Searching crystals of space group I4/mmm for a chosen formation energy

This search goes through 9 crystals of space group I4/mmm to find one whose formation energy is -1.593 eV/atom, within 0.080 eV/atom. Candidates are run one at a time with PBE+D3(BJ) in the unnamed code.

The following table gives the volume per atom for each candidate, as obtained in earlier calculations.

```json
[
  {"candidate": "ZnBi2", "volume per atom (Å³)": 25.6},
  {"candidate": "HfTiV2Zn12", "volume per atom (Å³)": 14.2},
  {"candidate": "Sr2CaFe2Sb2O8", "volume per atom (Å³)": 13.8},
  {"candidate": "Sr2CaZn2Sb2O8", "volume per atom (Å³)": 14.3},
  {"candidate": "Sr2CaCu2Sb2O8", "volume per atom (Å³)": 14.1},
  {"candidate": "PdBi2", "volume per atom (Å³)": 24.1},
  {"candidate": "AlPd5I2", "volume per atom (Å³)": 19.5},
  {"candidate": "CdBi2", "volume per atom (Å³)": 27.9},
  {"candidate": "Zr2CS2", "volume per atom (Å³)": 19.8}
]
```

Among crystals of space group I4/mmm, a larger volume per atom has mostly gone with a higher formation energy in earlier results, and the search uses this to choose the next candidate. Our first calculation, for CdBi2, gives a formation energy of 0.095 eV/atom. Since the value is too high, we pick Sr2CaZn2Sb2O8, whose volume per atom is smaller at 14.3 Å³. The calculation gives -1.803 eV/atom. The result is below the target. We move to a crystal with a larger volume per atom, AlPd5I2 at 19.5 Å³, and obtain -0.502 eV/atom. The search ends here without a match. Judging from the results so far and the rule that guided the search, the crystal we want should have a volume per atom between 14.3 Å³ and 19.5 Å³, but none of the untried candidates falls in that range. The closest result was that of Sr2CaZn2Sb2O8, at -1.803 eV/atom.